We search 8 crystals of four elements for a minimum direct gap of 0.72 eV, with a tolerance of 0.09 eV, calculating one candidate at a time with PBEsol+D3(BJ) in SIESTA. Before these calculations, all structures were relaxed using HSE06. For every candidate, the mean atomic mass is already known and is given in the following table.

| candidate | structure | mean atomic mass (u) |
|---|---|---|
| Zn4SiSn3P8 | C2 | 55.85 |
| Ba4BiPSe | I4mm | 124.03 |
| Mg2AlAgS4 | I-42m | 38.96 |
| Ba4BiPO | I4mm | 115.04 |
| CuCSN | P6_3mc | 30.41 |
| Ba2ZnAsN | P2_1/m | 85.79 |
| CdCu2SiTe4 | Ama2 | 97.25 |
| Ba4BiPS | I4mm | 117.33 |

Earlier results for crystals of four elements show that those with a higher mean atomic mass mostly have a smaller minimum direct gap, and we use this to guide the choice.

First, CuCSN is calculated, giving a minimum direct gap of 2.52 eV. The value lies above the target, and the next choice is therefore CdCu2SiTe4, with a higher mean atomic mass of 97.25 u. Its result is 0.36 eV. A linear estimate from the last two results suggests a mean atomic mass of about 86.11 u. Among those left, Ba2ZnAsN is nearest, with 85.79 u. Its result is 0.78 eV. That is within the tolerance, so the search ends here after three runs.